### Selecting a crystal by mean nearest-neighbour distance from crystals that contain aluminium

Of 9 crystals that contain aluminium, one is sought whose mean nearest-neighbour distance comes to 2.47 Å, within 0.03 Å. Each candidate is calculated in turn with PBEsol in VASP 6.6.1. For each candidate, the mean atomic mass is already available:

| candidate | mean atomic mass (u) |
|---|---|
| AlGa7As6P2 (R3) | 64.16 |
| ZnAl2GeN4 (Pm) | 31.00 |
| Mg2Mn3AlSe8 (R-3m) | 62.30 |
| TaNbAl2S8 (C2) | 48.69 |
| TaAl10Re (P312) | 53.08 |
| Al7InN8 (Pm) | 25.98 |
| TaNbAl2Pb4O12 (I4/mmm) | 67.43 |
| Al3Ga5N8 (Cm) | 33.85 |
| VAlO4 (Cmmm) | 23.65 |

Earlier results for crystals that contain aluminium show that those with a higher mean atomic mass mostly have a larger mean nearest-neighbour distance. This guides the choice among the candidates.

1. The first candidate is VAlO4, with a mean nearest-neighbour distance of 1.87 Å.
2. This is too low, so the next candidate has a higher mean atomic mass: TaAl10Re, at 53.08 u. It gives 2.73 Å.
3. A linear estimate from the last two results points to a mean atomic mass of about 44.18 u. The closest remaining candidate is TaNbAl2S8, at 48.69 u, which gives 2.27 Å.

No untried candidate has a mean atomic mass between 48.69 u and 53.08 u, the range in which the results and the search rule place the wanted crystal. The search therefore stops without a find. Of the crystals computed, TaNbAl2S8 came closest, at 2.27 Å.